The 11 crystals of three elements considered here are calculated one at a time with r2SCAN in the unnamed plane-wave code, until one gives an electronic permittivity of 4.25 within 0.10.

Values of the band gap from earlier calculations are given for each candidate in the table below.

| candidate | structure | band gap (eV) |
|---|---|---|
| Mg2BrCl3 | P-6m2 | 3.584 |
| KTaO3 | cubic perovskite | 2.626 |
| Zn2TeSe | I-42d | 1.734 |
| PbZrO3 | cubic perovskite | 2.851 |
| Li4Cl3F | Pm-3m | 6.628 |
| YAlO3 | P6_3/mmc | 4.370 |
| HfSn3O8 | P2 | 3.030 |
| SrSnO3 | R-3c | 2.563 |
| LaTa3O9 | Pnma | 3.298 |
| MgCdSe2 | P3m1 | 1.913 |
| Na3LiH4 | Pm-3m | 4.114 |

In earlier results for crystals of three elements, those with a larger band gap have mostly shown a lower electronic permittivity. The search makes use of this.

1. For PbZrO3, the first candidate, the electronic permittivity comes out at 6.17.
2. The value lies above the target, so YAlO3, whose band gap of 4.370 eV is larger, is calculated next, giving 3.55.
3. Linear estimation from the last two results points to a band gap near 3.964 eV. Na3LiH4, whose band gap is 4.114 eV, is the closest left, and it gives 3.01.
4. The result for Na3LiH4 moved away from the target, against the rule of thumb, so the band gap evidently does not decide the matter alone. With the result below the target, HfSn3O8 follows, having a band gap of 3.030 eV, which is smaller. Its result is 4.22.

The result falls within the tolerance of the target, so this is the crystal being sought.